A target formation energy among crystals of four elements

Which of 10 crystals of four elements has a formation energy of 0.709 eV/atom, within 0.100 eV/atom? The formation energy is calculated with PW91 in VASP, one candidate at a time. The table below gives the volume per atom of every candidate, taken from earlier calculations.

| candidate | structure | volume per atom (Å³) |
|---|---|---|
| VSnPbC | P3m1 | 21.4 |
| YAlGa2N4 | Pm | 13.0 |
| BaTiCO | P3m1 | 18.8 |
| Y2Zn2AuPt | P4mm | 20.2 |
| BaSrHf2O6 | P4/mmm | 14.5 |
| VMo2Si5Ge | I4mm | 13.7 |
| Ca2ScNbO6 | P4/mmm | 13.3 |
| LaYSc2O6 | P4/mmm | 13.2 |
| W2MoSi3Ge3 | C2 | 14.6 |
| AlGaSbAs | P3m1 | 27.0 |

Earlier results for crystals of four elements show that those with a larger volume per atom mostly have a higher formation energy. This guides the choice of the next candidate.

BaTiCO is calculated first. The result is -1.225 eV/atom.

That is too low, so the next candidate has a larger volume per atom: VSnPbC, with 21.4 Å³. It gives 0.753 eV/atom.

That settles it: this is the crystal that was looked for.